# Finding the biaxial strain in its plane that gives SiSnSe2S2 (single layer) a target film height

The task was to determine at which biaxial strain in its plane SiSnSe2S2 (single layer) has a film height of 2.888 Å to within 0.008 Å. I answered it with r2SCAN runs in GPAW. Calculations can be carried out at 0, +1.5, +3 and +6 % and at no other setting.

The first run, at 0 %, gave 2.928 Å.

I started at the end of the available range and got a value that was too high. That leaves only the settings on one side, and I continued with +1.5 %, which gave 2.890 Å.

The result lies within the tolerance of the target, so no further runs are needed.